Strain along a shortest lattice vector under uniaxial stress as a means to set the minimum direct gap of WMoO6 (single layer)

For WMoO6 (single layer), the minimum direct gap is to reach 2.271 eV, within 0.009 eV. The strain along a shortest lattice vector under uniaxial stress needed for this is found with PBEsol+U calculations in VASP. The crystal structures had been relaxed with PBE before these calculations. The calculations cover only the settings 0, +0.5, +1 and +1.5 %.

A first run is made at 0 %. The result is 2.457 eV. Too high a result at the end of the range leaves only one direction open. The first run gave such a result. The next run therefore uses +1 %. It yields 2.323 eV.

A straight line through the last two runs reaches the target at about +1.39 %. The nearest setting available is +1.5 %. It gives 2.267 eV. At +1.5 %, the value is 2.267 eV. This meets the target.